This entry searches 14 films with (001) faces for one whose electron affinity is 3.59 eV to within 0.20 eV. Candidates are calculated one after another with PBE, using GPAW 26.7.0.

Values of the band gap from earlier calculations are available for all candidates and are shown below.

| candidate | crystal structure | film | band gap (eV) |
|---|---|---|---|
| KNa2I3(001) | – | 11 Å, Na at the surface | 3.36 |
| AgCl(001) | rock salt | 14.0 Å | 1.00 |
| Na3PSe4(001) | P-42_1c | 11.2 Å | 1.52 |
| CaWO4(001) | I4_1/a | 11.5 Å | 3.91 |
| MoSBr(001) | F-43m | 15.1 Å | 0.53 |
| BaSiN2(001) | Cmce | 3.8 Å | 1.27 |
| KH(001) | – | 11 Å, K at the surface | 3.05 |
| SnO2(001) | Pa-3 | 10.3 Å | 0.55 |
| PbCO3(001) | Pnma | 12.8 Å | 3.25 |
| CsAlBr4(001) | Pnma | 10.3 Å | 4.30 |
| Ge(001) | diamond | 17.3 Å, H-capped | 0.40 |
| ZnSnO3(001) | C2/m | 15.3 Å | 1.63 |
| GeO2(001) | – | 9 Å, O at the surface | 1.93 |
| Ge3SeO5(001) | – | 11 Å, Se at the surface | 1.25 |

Within films with (001) faces, previous results suggest that a larger band gap usually comes with a smaller electron affinity, so the band gap serves as a guide.

The crystal Na3PSe4(001) comes first, and its electron affinity turns out to be 3.94 eV.

To bring the result down, a crystal with a larger band gap is needed, and GeO2(001), with a band gap of 1.93 eV, gives 6.14 eV.

The result for GeO2(001) moved away from the target, against the rule of thumb, so the band gap is clearly not all that counts. The search continues nonetheless. As the result is too high, the search moves to a larger band gap and takes CaWO4(001) (3.91 eV), which comes out at 3.67 eV.

With this the result falls inside the tolerance, which identifies the crystal that was looked for.